Among 9 films with (001) faces, we search for one with an electron affinity of 2.89 eV, within 0.09 eV. Candidates are calculated one at a time with PBE0@PBE in GPAW. The calculations use structures relaxed with PBEsol. Each candidate's band gap, as obtained in earlier calculations, is given in the table.

<table>
<tr><th>candidate</th><th>crystal structure</th><th>film</th><th>band gap (eV)</th></tr>
<tr><td>YNbO4(001)</td><td>P2/c</td><td>7.9 Å</td><td>6.33</td></tr>
<tr><td>SrF2(001)</td><td>Pnma</td><td>14.8 Å</td><td>8.76</td></tr>
<tr><td>SiGeO4(001)</td><td>P2_1</td><td>14.1 Å</td><td>5.62</td></tr>
<tr><td>Al2Ge2O7(001)</td><td>C2/c</td><td>4.6 Å</td><td>5.87</td></tr>
<tr><td>ZnP2(001)</td><td>–</td><td>14 Å, P at the surface</td><td>2.90</td></tr>
<tr><td>TaAlO4(001)</td><td>C2/m</td><td>18.5 Å</td><td>6.45</td></tr>
<tr><td>MgGeO3(001)</td><td>C2/c</td><td>10.2 Å</td><td>5.18</td></tr>
<tr><td>GeSnO4(001)</td><td>P-42_1m</td><td>18.3 Å</td><td>2.53</td></tr>
<tr><td>Na3SbSe4(001)</td><td>I-43m</td><td>18.5 Å</td><td>2.68</td></tr>
</table>

Earlier results for films with (001) faces show that those with a larger band gap mostly have a smaller electron affinity, which guides the choice.

SrF2(001) comes first and gives 0.62 eV. Too low, so we move to a smaller band gap: MgGeO3(001), with 5.18 eV, gives 2.92 eV. This is within tolerance of the target, 2.89 eV, so this crystal is the one sought. The search took two runs.